We ask at which thickness of a film with (100) faces the mean nearest-neighbour distance of NbGeSb (P4/nmm) reaches 2.748 Å, within 0.002 Å. PET-OMat-S calculations in UPET answer this. Calculations are available only at 3.7, 5.5, 7.4 and 9.2 Å.

Run one uses 3.7 Å and gives 2.705 Å.

The search began at an end of the available settings. That result falls short of the target. The next candidate is 5.5 Å, on the only side left. It yields 2.738 Å.

The change was in the right direction but too small. We go further, to 7.4 Å, and obtain 2.739 Å.

The last step went the right way but not far enough. The next run, at 9.2 Å, gives 2.748 Å.

This is within the tolerance of the target, so the search stops.